### Ge3C2 (Imm2): finding the pressure that gives a chosen lattice parameter b

I looked for the pressure at which Ge3C2 (Imm2) has a lattice parameter b of 3.0102 Å, allowing 0.0070 Å either way, and used GFN1-xTB in tblite 0.8.0 for every run. Runs can be done at 0, 4, 8 and 16 GPa and at no other setting.

The search began at 0 GPa, with a result of 3.0554 Å.
At this point the result was too high. It is known that pressure usually shortens the lattice parameters, and that told me which side to search on. The next setting was 8 GPa, with a result of 2.9586 Å.
The last two runs put the target at about 3.7 GPa on a straight line. At 4 GPa, the nearest available setting, I got 3.0055 Å.
Since this lies within the tolerance, no further runs were needed. The search took three runs in total.

For reference, here are all of these runs in the order they were carried out.

| pressure (GPa) | b (Å) |
|---|---|
| 0 | 3.0554 |
| 8 | 2.9586 |
| 4 | 3.0055 |